The search covers 12 crystals that contain antimony. Target: an estimated Vickers hardness of 3.1 GPa, within 0.1 GPa. Each run is one SevenNet-l3i5 calculation in SevenNet for one candidate. Here is the mean nearest-neighbour distance for each candidate, taken from earlier calculations.

| candidate | mean nearest-neighbour distance (Å) |
|---|---|
| Al3SbAs2 (P3m1) | 2.5345 |
| AlGaIn2Sb4 (R3m) | 2.7543 |
| GaIn3Sb2P2 (R3m) | 2.6525 |
| AlGa3In2Sb6 (Cm) | 2.7226 |
| In6SbAs3P2 (Pm) | 2.6476 |
| In4Sb3P (P-4m2) | 2.7803 |
| GaIn3Sb4 (P-43m) | 2.7773 |
| In3SbP2 (I-4m2) | 2.6493 |
| In3SbAsP (Pmm2) | 2.6657 |
| GaAlSb2 (Pmn2_1) | 2.6789 |
| AlGa4SbP4 (Cm) | 2.4050 |
| In5SbAs3P (R3m) | 2.6719 |

Earlier results for crystals that contain antimony show that a larger mean nearest-neighbour distance mostly goes with a lower estimated Vickers hardness. This guides the choice.

First candidate: GaIn3Sb4. Result: 2.0 GPa.

Too low. We move to a smaller mean nearest-neighbour distance and pick In3SbP2, whose mean nearest-neighbour distance is 2.6493 Å. This gives 3.6 GPa.

A straight line through the last two results reaches the target at a mean nearest-neighbour distance near 2.6893 Å. The closest candidate still left is GaAlSb2 (2.6789 Å), which gives 2.6 GPa.

From a straight line through the two most recent points, a mean nearest-neighbour distance of about 2.6641 Å is expected to meet the target. Among those left, In3SbAsP (2.6657 Å) is nearest, and its result is 3.2 GPa.

This crystal meets the target of 3.1 GPa. The search ends after four runs.